# Finding the biaxial strain in the (010) plane that gives CaMgMo2N6 (Cm) a chosen band gap

The question now is at which biaxial strain in the (010) plane the band gap of CaMgMo2N6 (Cm) reaches 0.38 eV, to within 0.01 eV. I answer it with SCAN calculations in VASP 6.6.1. For the structures I relied on a prior relaxation with r2SCAN, a separate method from the one behind these numbers. My calculations are limited to the following settings: -2, -1, 0, +1 and +2 %.

To start, I take 0 % and get 0.46 eV. So far the result is too high, but one point alone does not show the direction. At -2 % I obtain 0.38 eV. That meets the target 0.38 eV within the tolerance, and I stop.